## Searching crystals of space group R3m that contain phosphorus for a target minimum optical phonon frequency

Which of 14 crystals of space group R3m that contain phosphorus reaches a minimum optical phonon frequency of 29.8 cm⁻¹ within 2.0 cm⁻¹? I address this with PBE+D3(BJ) calculations in GPAW, one candidate after another.

For guidance, the table below gives the known mean atomic mass of each candidate.

| candidate | mean atomic mass (u) |
|---|---|
| SnPbBiP | 141.47 |
| SnPbAsP | 107.95 |
| Al2AsP | 39.96 |
| Mg2PBr | 39.87 |
| SiPbP2 | 74.31 |
| SnPbSbP | 119.66 |
| Mg2PI | 51.62 |
| Zn2PBr | 60.41 |
| In2AsP | 83.88 |
| Mg2PCl | 28.76 |
| Al2PN | 24.74 |
| Cd2PI | 95.67 |
| Zn2PI | 72.16 |
| LuTlPI | 134.31 |

For crystals of space group R3m that contain phosphorus, earlier results indicate that the minimum optical phonon frequency is mostly lower where the mean atomic mass is higher. This guides my choice. The first candidate is Cd2PI, for which I obtain 32.6 cm⁻¹. Too high. A crystal with a higher mean atomic mass comes next, namely SnPbAsP at 107.95 u, which gives 32.5 cm⁻¹. The result exceeds the target. I therefore choose SnPbSbP, whose mean atomic mass is higher at 119.66 u, and obtain 29.0 cm⁻¹. The value agrees with 29.8 cm⁻¹ within the tolerance, so this crystal is the answer to the search.